I want to find the strain along [0001] under uniaxial stress at which the Fermi velocity of MgB2 (P6/mmm) reaches 8.309 ×10⁵ m/s, within 0.006 ×10⁵ m/s, using LDA calculations in FLEUR. The crystal structures had been relaxed with PBEsol before these calculations. The settings open to me are -1.6, -0.8, 0, +0.8 and +1.6 %, and nothing else.

Run 1 at 0 %: 8.356 ×10⁵ m/s. The value is above the target. To find out which way to move, I ran +1.6 %, which gives 8.308 ×10⁵ m/s. Good enough: the result is within tolerance, and I made two runs in total.